Among 10 crystals of two elements, a crystal with a minimum optical phonon frequency of 151.90 cm⁻¹, within 3.00 cm⁻¹, was sought by calculating the minimum optical phonon frequency of one candidate after another with PBEsol in the unnamed code.

Earlier calculations give the volume per atom for each candidate, as shown below.

```
candidate    structure  volume per atom (Å³)
In2Ni           P4/mmm                19.150
InMo3           P4/mmm                16.648
La2O3              R-3                18.442
ReO3            P6_322                11.307
AlPt3       Cu3Au type                14.532
CuAg              Pmmn                14.188
Nb2Mo3          I4/mmm                16.108
InNi3           I4/mmm                12.465
LuFe2      cubic Laves                14.314
Si5Sn3            Amm2                24.895
```

The choice was guided by earlier results for crystals of two elements, in which a larger volume per atom usually accompanied a lower minimum optical phonon frequency.

The first candidate is Si5Sn3, whose minimum optical phonon frequency comes out as 15.81 cm⁻¹.

Too low a value calls for a smaller volume per atom, so LuFe2, with 14.314 Å³, follows and gives 143.64 cm⁻¹.

A straight line through the last two results puts the target at a volume per atom of about 13.630 Å³. Of the remaining candidates, CuAg comes closest with 14.188 Å³, and it gives 74.20 cm⁻¹.

The result for CuAg moved away from the target, contrary to the rule of thumb, which shows that the volume per atom is not the only factor. Since the value falls short of the target, the next candidate is ReO3, whose volume per atom is smaller at 11.307 Å³. Its result is 197.50 cm⁻¹.

According to a linear estimate, the target corresponds to a volume per atom of about 12.372 Å³. The candidate closest to this among those left is InNi3 (12.465 Å³), with a result of 151.42 cm⁻¹.

Its result meets the target of 151.90 cm⁻¹ within the tolerance, which identifies it as the crystal sought.